To find the strain along [111] under uniaxial stress that brings the minimum optical phonon frequency of Si (diamond) to 502.61 cm⁻¹ within 0.40 cm⁻¹, runs with SCC-DFTB in DFTB+ are made at several settings. Runs could be performed at -2, -1, +1 and +2 % and at no other settings.

The search begins at −1 %, which gives 506.43 cm⁻¹. The value exceeds the target, and with only one run the direction is unknown. A second run at +1 % gives 502.41 cm⁻¹.

Since this is within the tolerance of the target value, the search was complete after two runs. By interpolation, the value would be exactly 502.61 cm⁻¹ at about +0.90 %.